For ZrZnAgC2 (I-4m2), the pressure is varied until the density is within 0.01 g/cm³ of 5.28 g/cm³. All runs use PBEsol in GPAW 26.7.0. Runs exist for 0, 1.5, 3 and 6 GPa only. Other settings are not covered.

The search starts at 0 GPa, which gives 5.21 g/cm³. The current value is too low. Since pressure raises the density, the next setting is 1.5 GPa, which gives 5.28 g/cm³. This is within the tolerance, and the search ends.